Aim: the biaxial strain in the (001) plane that brings the strain normal to the plane of CoF2 (rutile) to 1.4 %, within 0.2 %. Method: r2SCAN+rVV10 in the unnamed plane-wave code. The protocol allows runs at -1.6, -0.8, +0.8 and +1.6 % and at no other settings.

The first run, at +1.6 %, gives −1.5 %.

The last run left the value too low. Given that a crystal that is stretched in a plane usually gets thinner across it, the next setting should be +0.8 %. With it I get −0.7 %.

From a straight line through the last two results, I expect the target near −1.30 %. At −1.6 %, the nearest setting I can use, the result is 1.5 %.

The result lies within the tolerance. I end the search after three runs.